Target: mean nearest-neighbour distance of Ga2CdS4 (I-4) equal to 2.316 Å, tolerance 0.001 Å. Variable: share of Ga replaced by Al. Method: SevenNet-0. Program: SevenNet. Runs are available only at the following settings: 0, 25, 50, 75 and 100 %.

The initial calculation at 25 % yields 2.332 Å.

This is above the target. One run does not show in which direction to move, so a second run is made at 0 %. It gives 2.345 Å.

A straight line through the last two runs reaches the target at about 56 %. The nearest available setting is 50 %, which gives 2.320 Å.

The target has not yet been reached in the direction of the last step, so the setting is moved further, to 75 %. Result: 2.318 Å.

Moving further in the same direction, to 100 %, gives 2.316 Å.

The result agrees with the target of 2.316 Å within the tolerance. The search is complete after five runs.